**Finding the strain along [1-100] under uniaxial stress that gives TaNbC2 (R-3m) the mean nearest-neighbour distance we want**

Our goal here is a mean nearest-neighbour distance of 2.2185 Å for TaNbC2 (R-3m), within 0.0010 Å. We vary the strain along [1-100] under uniaxial stress and calculate each setting with PBEsol in VASP. Here the calculations cover -2.25, -1.5, -0.75 and 0 % and no other settings.

Running first at −1.5 %, we get 2.2049 Å. Right now we are too low. Here the physics helps: stretching a crystal usually moves its atoms apart. That points us to −0.75 %, which gives 2.2117 Å. A straight line through the last two runs hits the target at about 0.00 %. The nearest setting we can use is 0 %, and it gives 2.2186 Å. We are within the tolerance now, so we can stop. In total it takes three runs.